**Candidates among crystals of four elements for a wanted transverse speed of sound**

The question was which of these 10 crystals of four elements has a transverse speed of sound of 5.3 km/s, give or take 0.1 km/s. I ran the candidates one by one with PET-MAD-S 1.6 in UPET. Each candidate's mean atomic mass was already available:

\begin{tabular}{lr}
\hline
candidate & mean atomic mass (u) \\
\hline
ZrBN2Cl (I-4m2) & 33.10 \\
Si9GePb2C12 (P3m1) & 36.83 \\
YSc3Al2N6 (Cm) & 30.15 \\
In4As2PN (R3m) & 81.76 \\
Al3In3Sb4P2 (P3m1) & 81.20 \\
HfTiPt2S8 (C2/m) & 72.75 \\
ZrNb3WC5 (R3m) & 61.38 \\
Nb3VC2N2 (P-6m2) & 47.71 \\
MgSnAsP (R3m) & 62.23 \\
Sc2AlGaN4 (I4/mmm) & 30.33 \\
\hline
\end{tabular}

I chose by mean atomic mass. In earlier results for crystals of four elements, crystals with a higher mean atomic mass mostly have a lower transverse speed of sound.

The first candidate was Sc2AlGaN4. Its transverse speed of sound came out at 5.7 km/s. Too high. Next was Si9GePb2C12, with a higher mean atomic mass of 36.83 u. The result was 5.3 km/s. This one fits, so I stopped here.